The question here is which of 14 crystals that contain arsenic has a density of states at the Fermi level of 0.646 states/eV per atom, to within 0.020 states/eV per atom. I calculated the density of states at the Fermi level of the candidates one after another with PBEsol, using VASP 6.6.1.

The volume per atom of every candidate is known from earlier calculations and is given in the following table.

| candidate | volume per atom (Å³) |
|---|---|
| Zn2Pb2As3P (R3m) | 25.48 |
| ScBAs2 (P3m1) | 17.85 |
| BaNi2As2 (I4/mmm) | 19.47 |
| FeMoAsP (P3m1) | 13.67 |
| Ga3As2N (P3m1) | 18.76 |
| AlAs (rock salt) | 18.11 |
| GaSbAsN (I2_12_12_1) | 19.47 |
| GaInSbAs (R3m) | 28.41 |
| Zn2AsI (P-6m2) | 21.73 |
| Pb2BiAsO6 (P4/mmm) | 14.29 |
| Cd3Pd3As2 (Pm) | 18.24 |
| YAlInAs3 (I4mm) | 21.79 |
| ScAs (rock salt) | 19.87 |
| Ga2SbAs (R3m) | 25.65 |

For crystals that contain arsenic, previous results indicate that the density of states at the Fermi level is mostly lower when the volume per atom is larger. This guided my selection.

My first calculation was for Zn2AsI, giving 0.202 states/eV per atom. This is too low, so I turned to a crystal with a smaller volume per atom: FeMoAsP, whose volume per atom is 13.67 Å³. It gave 0.654 states/eV per atom. This matches the target of 0.646 states/eV per atom within the tolerance, so the search ended here after two runs.